### Band gap of CsAs4F13 (I-4) as a function of biaxial strain in the (001) plane

At which biaxial strain in the (001) plane does the band gap of CsAs4F13 (I-4) reach 5.213 eV, within 0.005 eV? We answer this with PBEsol calculations in the unnamed code. The accessible settings are restricted to -3, -2, -1 and 0 %.

Starting at 0 % gives 5.321 eV. The opening run at an extreme setting came out too high, which leaves settings on one side only. At -2 %, the value is 5.252 eV. The linear estimate is about -3.1 %. Its nearest available setting, -3 %, returns 5.213 eV. With this result within tolerance, the search for 5.213 eV ends.